**Using the strain along [100] under uniaxial stress to reach a target volume per atom for TiWO4 (Pnc2)**

Suppose we need the volume per atom of TiWO4 (Pnc2) to be 10.655 Å³, to within 0.005 Å³. At which strain along [100] under uniaxial stress does that happen? Calculations with PET-OMAD-S in UPET 0.3.1 can tell us. You cannot pick any value you like here. Runs are possible at -2.4, -1.6, -0.8 and 0 %, and at no other settings.

Starting at 0 %, the result is 10.723 Å³. So far the value is too high. Since stretching a crystal usually gives it more volume, the next setting should lie on the side this points to, so we try -1.6 %. It gives 10.658 Å³. That is within the tolerance of the target, so the search is finished.